The aim is to find the biaxial strain in the (001) plane at which CaIn2Si2 (P4mm) has a volume per atom of 27.54 Å³, to within 0.05 Å³. Calculations were carried out with PBEsol in Quantum ESPRESSO 7.5. The available settings are limited to 0, +1, +2 and +3 %.

Starting at +2 %, the calculation returns 27.89 Å³. The result up to this point is too high. Given that stretching a crystal usually gives it more volume, the setting 0 % is taken next, and it gives 27.14 Å³.

From a linear estimate based on the last two runs, about +1.1 % is expected to give the target. The calculation is therefore run at +1 % and returns 27.51 Å³. As this lies within the tolerance around the target value, 27.54 Å³, the search stops here after three runs.